Among 10 crystals of space group R3, which one has an effective hole mass of 2.75 mₑ, within 0.10 mₑ? I find out with r2SCAN calculations in the unnamed code, one crystal at a time. Earlier calculations give the band gap for each candidate, as listed here.

```
candidate	band gap (eV)
HfTiZn2O6	3.48
Li2TaAsO6	3.50
Sc2AlN3	2.12
Si11Sn	0.57
ScAlGa2O6	4.78
Si13Sn	0.77
LiTi2BiO6	3.06
NaZr2BiO6	3.71
Lu3ScAl2Ga2O12	5.25
AlGa2InO6	3.44
```

To pick candidates, I rely on what earlier results show for crystals of space group R3: those with a larger band gap mostly have a larger effective hole mass.

1. I start with Si13Sn. The calculation gives 0.22 mₑ.
2. I need a higher value, so I go to a crystal with a larger band gap. For ScAlGa2O6, with 4.78 eV, I get 1.90 mₑ.
3. Too low. The next candidate should have a larger band gap, so I pick Lu3ScAl2Ga2O12 (5.25 eV), which gives 2.68 mₑ.

This is the crystal I was after, which ends the search.